What we set out to find was the share of F replaced by H that brought the median optical transition energy of CaF2 (fluorite) to 8.08 eV within 0.20 eV, using HSE06+BSE calculations in VASP 6.6.1. The structures we used had already been relaxed with HSE06, a different method from the one used here. Only the settings 37.5, 50, 87.5 and 100 % are admissible for the calculations.

Our first try was at 87.5 %, which came out at 4.81 eV. That was too low, and from one run we could not tell which way to move, so we ran a second one at 50 %. It gave 7.32 eV. We drew a straight line through the last two points, which hit the target near 39 %. We ran at 37.5 %, the closest setting we had, and got 8.07 eV. So we had hit the target within the tolerance and stopped.